## Biaxial strain in the (001) plane as a control on the density of Si3Ge3N8 (Pm)

The aim is to find the biaxial strain in the (001) plane at which Si3Ge3N8 (Pm) attains a density of 4.207 g/cm³, to within 0.010 g/cm³. Calculations with PBE in GPAW 26.7.0 provide the answer. We restrict the runs to -3, -2, -1 and 0 %, and no intermediate settings are computed.

We begin at 0 % and obtain 4.180 g/cm³.

The value so far is too low. Since stretching a crystal usually lowers its density, the search moves to -1 %, which gives 4.232 g/cm³. Between the adjacent settings -1 % and 0 %, the result passes through 4.207 g/cm³, but neither setting comes within the tolerance. Of the two, -1 % lies closer, giving 4.232 g/cm³. Interpolating linearly, the target corresponds to roughly -0.5 %.